Dependence of the net spin moment per atom of Co2CuAg (Cm) on share of Co replaced by Rh

We sought the share of Co replaced by Rh at which the net spin moment per atom of Co2CuAg (Cm) reaches 0.750 μB, within 0.020 μB, using LDA calculations in VASP. Before these calculations, the structures were relaxed with PBEsol, which is a different method. The calculations are limited to 0, 25, 50 and 75 %.

At 25 %, the first calculation gave 0.657 μB. The result fell short of the target. A second run at 50 % was needed to see which way to move, and it gave 0.551 μB.

A linear estimate from the last two runs places the target near 3 %. We used the nearest available setting, 0 %, and obtained 0.755 μB. This lies within the tolerance of the target value. No further runs are needed.